The task is to find, among 14 crystals of space group R-3 that contain oxygen, a crystal with a volume per atom of 12.53 Å³, within 0.10 Å³. The volume per atom is computed for one candidate after another, using PET-OMat-S in UPET. The table below gives the known mean atomic mass of every candidate.

| candidate | mean atomic mass (u) |
|---|---|
| BaTiB2O6 | 30 |
| TiGaO3 | 33 |
| Sc2AlFeO6 | 27 |
| CaPtB2O6 | 35 |
| TiVO3 | 29 |
| HfPdO3 | 67 |
| Li2TaSbO6 | 41 |
| HfCoO3 | 57 |
| MnCoC2O6 | 23 |
| NaSbO3 | 39 |
| Li8HfO6 | 22 |
| Ag2WSnO6 | 61 |
| La2WO6 | 62 |
| HfFeO3 | 56 |

For crystals of space group R-3 that contain oxygen, earlier results link the mean atomic mass to the volume per atom. A higher mean atomic mass mostly comes with a larger volume per atom. The search follows this trend. A first calculation for MnCoC2O6 yields a volume per atom of 10.21 Å³. The last result lies below the target. We pick CaPtB2O6, since its mean atomic mass of 35 u is higher. Its result is 10.97 Å³. From the last two points, a straight line predicts a mean atomic mass of roughly 60 u. The nearest remaining crystal is Ag2WSnO6, with 61 u. It yields 12.49 Å³. This lies within the tolerance. The search therefore stops at this crystal.